Among 8 crystals of four elements, we looked for one with a Debye temperature of 597.82 K, within 10.00 K. The Debye temperature was calculated with PET-OMat-S in UPET, candidate by candidate.

We already had the mean atomic mass of all candidates. Here it is.

| candidate | structure | mean atomic mass (u) |
|---|---|---|
| BaScSiH | P-6m2 | 53 |
| ZrTiVC2 | R3m | 43 |
| Hf2WMoN4 | C2/m | 87 |
| MgCu2SiS4 | Pmn2_1 | 38 |
| Sc2FeBiO6 | Cm | 45 |
| Co2Pt2SiSn3 | Pm | 112 |
| Cs4Sb3AsP2 | Cm | 103 |
| TiSnP2N6 | Imm2 | 31 |

Earlier results for crystals of four elements showed a pattern. Those with a higher mean atomic mass mostly had a lower Debye temperature. This guided the choice.

The first candidate was Hf2WMoN4. Its Debye temperature came out as 525.52 K. That was too low. So a crystal with a lower mean atomic mass came next: BaScSiH, with 53 u. It gave 301.90 K. The value for BaScSiH went the wrong way. Mean atomic mass did not explain everything. We kept searching. Being too low, the result pointed to a lower mean atomic mass. TiSnP2N6 (31 u) was calculated next and gave 604.13 K. This was the crystal we were looking for. The search stopped.